### Matching a target electron affinity among films with (001) faces that contain oxygen

To find which of 8 films with (001) faces that contain oxygen came to an electron affinity of 3.80 eV, within 0.06 eV, candidates were calculated singly in GPAW with LDA. The crystal structures had been relaxed with PBE before these calculations.

The following table lists the band gap of every candidate, as obtained in earlier calculations.

```
candidate     crystal structure    film  band gap (eV)
MgGeO3(001)                C2/c  10.3 Å           2.08
MgTi2O5(001)               Cmcm   5.1 Å           2.57
HfO2(001)                P2_1/c   5.3 Å           3.98
SiO2(001)              P4_12_12  10.7 Å           3.58
YNbO4(001)                 P2/c   5.3 Å           3.78
ZnWO4(001)                 P2/c  10.0 Å           3.11
Si2SnO6(001)               C2/c  10.2 Å           1.18
Li2SO4(001)              P2_1/c   8.0 Å           5.68
```

For films with (001) faces that contain oxygen, earlier results indicated that the electron affinity was mostly smaller where the band gap was larger. This rule guided the search. The search began with ZnWO4(001), which gave 4.97 eV. A candidate with a larger band gap was needed because the result was too high. HfO2(001), with 3.98 eV, gave 3.47 eV. Taking a linear estimate through the two latest results, the target corresponded to a band gap of about 3.79 eV. YNbO4(001) came nearest with 3.78 eV and gave 3.80 eV. The search ended here, since this was the crystal that had been sought.